A crystal with the wanted electron affinity among films that contain nitrogen

The target was an electron affinity of 2.16 eV, within 0.09 eV. The candidates were 8 films that contain nitrogen. I calculated one at a time, with BLYP in SIESTA. Before these runs, the structures were relaxed with a different method, PBE.

From earlier calculations, the candidates have the following band gaps.

```
candidate,crystal structure,film,band gap (eV)
AlGaIn2N4(010),Cm,8.4 Å,0.93
YSc4N5(010),Immm,9.2 Å,0.21
ZnGeN2(11-20),R3m,4.8 Å,0.56
YScInN3(11-20),P3m1,10.1 Å,1.00
ScAl2N3(0001),P-3m1,12.7 Å,3.31
B4AsPN2(11-20),R3m,5.9 Å,0.96
In2PN(110),–,"8 Å, N at the surface",0.21
CaZrPN(11-20),R3m,5.3 Å,1.16
```

For films that contain nitrogen, earlier results show a clear trend. A larger band gap usually means a smaller electron affinity. So I picked candidates with that in mind.

I started with B4AsPN2(11-20), which gave 3.73 eV. The value was too high, so the next candidate needed a larger band gap. CaZrPN(11-20) has 1.16 eV. Its result was 2.15 eV. That matches 2.16 eV within the tolerance. This is the one. It took two runs.